# Finding the thickness of a film with (010) faces that gives CsGeBr2Cl (Cm) the minimum direct gap we want

The question here is at which thickness of a film with (010) faces the minimum direct gap of CsGeBr2Cl (Cm) reaches 4.3 eV, within 0.1 eV. We'll answer it with HSE06@PBE calculations in GPAW. The geometries come from an earlier relaxation with r2SCAN. We can only run it at 4, 8, 12 and 16 Å, so those are the settings to pick from.

We start at 16 Å and get 3.0 eV. Too low on the first try, and that was at the end of the range, so there is nothing further in that direction. We go to 12 Å, which comes out at 3.5 eV. The last step helped but fell short. Going on to 8 Å, we get 4.0 eV. Right direction, not enough. Next we try 4 Å, further along, and get 4.3 eV. That lands inside the tolerance around the target of 4.3 eV, so we stop.